Which of these 14 crystals with the zinc-blende structure has a band gap of 1.10 eV, within 0.07 eV? We calculate the band gap one candidate at a time with WC in SIESTA. The crystal structures were relaxed beforehand with PBEsol, a different method from the one used here. The mean atomic mass of each candidate is already known and listed here.

| candidate | mean atomic mass (u) |
|---|---|
| SiGe | 50 |
| GaN | 42 |
| HgS | 116 |
| AlAs | 51 |
| InP | 73 |
| TaC | 96 |
| HgSe | 140 |
| SnC | 65 |
| AlP | 29 |
| InAs | 95 |
| GaP | 50 |
| CdS | 72 |
| ZnS | 49 |
| SiC | 20 |

We can use what is known for crystals with the zinc-blende structure. In earlier results, those with a higher mean atomic mass mostly had a smaller band gap, so that is how we pick.

The first calculation, for ZnS, gives a band gap of 2.37 eV.

Too high, which points to a higher mean atomic mass. TaC, at 96 u, gives 0.00 eV.

A linear estimate through the last two points suggests a mean atomic mass near 74 u. InP, with 73 u, is the nearest candidate left, and it gives 0.73 eV.

The linear estimate from the last two results is a mean atomic mass of about 61 u. Of those left, SnC is nearest at 65 u: 1.06 eV.

So this crystal is the one we were looking for.